This search looks for a crystal with a Young's modulus of 158.97 GPa, within 20.00 GPa, among 9 crystals of space group P3m1. Each candidate in turn gets a PET-OMat-S calculation in UPET. The following table lists the mean nearest-neighbour distance for each candidate, taken from earlier calculations.

```
candidate    mean nearest-neighbour distance (Å)
NiCuRh                                    2.5374
HfNbWC3                                   2.2340
ZrTiAs2                                   2.6222
Zn2Cd4Se3S3                               2.5126
Mg2HgAs2                                  2.7523
HfCrCN                                    2.1203
Mg4Cd4Te7Se                               2.7751
ZnGeN2                                    1.8925
AlGa2As2P                                 2.4329
```

Among crystals of space group P3m1, a larger mean nearest-neighbour distance mostly goes with a lower Young's modulus, according to earlier results. The search uses this to choose among the candidates.

A calculation on Mg2HgAs2 opens the search and returns 39.02 GPa. To bring the result up toward the target, we choose a smaller mean nearest-neighbour distance: NiCuRh with 2.5374 Å, giving 216.68 GPa. A linear estimate from the last two results points to a mean nearest-neighbour distance near 2.6072 Å. The closest remaining candidate is ZrTiAs2, at 2.6222 Å, and it yields 165.45 GPa. This crystal matches the target of 158.97 GPa, so no further candidate is needed.